Our question: at what biaxial strain in the (001) plane does the density of BP (zinc blende) reach 2.920 g/cm³, within 0.005 g/cm³? We answer it with WC calculations in SIESTA. Keep in mind that we cannot pick any setting we like. Runs exist for 0, +0.8, +1.6 and +2.4 % and nothing else.

First try: +1.6 %. This gives 2.887 g/cm³. We are too low at the moment. Recall that stretching a crystal usually lowers its density. This points us to +0.8 %, which gives 2.922 g/cm³. That meets the tolerance. No further runs are needed. Between the runs, interpolation places exactly 2.920 g/cm³ near +0.846 %.